Let us find the biaxial strain in the (11-20) plane at which ScInO3 (P3m1) reaches a mean nearest-neighbour distance of 2.095 Å, to within 0.001 Å. We try settings one at a time, calculating each with GPAW at the PBEsol level. Keep in mind that results can be obtained for -2.4, -1.2, 0, +1.2 and +2.4 % only, so those are the settings we can check.

Run one is at 0 % and yields 2.111 Å. So far the result is too high. Here it helps that stretching a crystal usually moves its atoms apart. Following that, we move to −1.2 %, which gives 2.103 Å. From the last two results, a straight line suggests about −2.4 %. So we try −2.4 %, the nearest available setting. The result is 2.095 Å. This meets the target of 2.095 Å within the tolerance, which took three runs in all.

The table below lists every run described above, in the order in which it was made.

| strain (%) | mean nearest-neighbour distance (Å) |
|---|---|
| 0 | 2.111 |
| −1.2 | 2.103 |
| −2.4 | 2.095 |